Among 10 crystals of the NiAs type, which one has a Debye temperature of 247 K to within 7 K? I find out by calculating candidates one by one with PET-OMat-S, in UPET. The table below gives the known mean atomic mass of all candidates.

| candidate | mean atomic mass (u) |
|---|---|
| WN | 99 |
| CuSn | 91 |
| ScSe | 62 |
| TiAs | 61 |
| AuBi | 203 |
| CoBi | 134 |
| RhPb | 155 |
| HfSe | 129 |
| AgPt | 151 |
| NiSe | 69 |

The choice is guided by a trend seen earlier for crystals of the NiAs type. Where the mean atomic mass is higher, the Debye temperature is mostly lower.

I start with HfSe and obtain 355 K.

The value exceeds the target. Next comes RhPb, with a higher mean atomic mass of 155 u, and it gives 209 K.

A linear estimate from the last two results places the target near a mean atomic mass of 148 u. The closest remaining candidate is AgPt (151 u). It gives 245 K.

The search is complete after three runs, since this is the crystal sought.